We want to find the biaxial strain in the (0001) plane at which AlN (wurtzite) has a mean nearest-neighbour distance of 1.9013 Å, give or take 0.0020 Å. To do so, we run calculations with LAK in VASP 6.6.1. Only the following settings can be computed: -1.5, -0.75, 0, +0.75 and +1.5 %.

Starting at 0 %, the calculation returns 1.8925 Å.

The value so far is too low. Since stretching a crystal usually moves its atoms apart, the next setting to try is +0.75 %, on the side this points to. It gives 1.9018 Å.

At +0.75 % the result is 1.9018 Å, which meets the target of 1.9013 Å. The search took two runs.

If we interpolate between the runs, the setting for exactly 1.9013 Å comes out at about +0.710 %.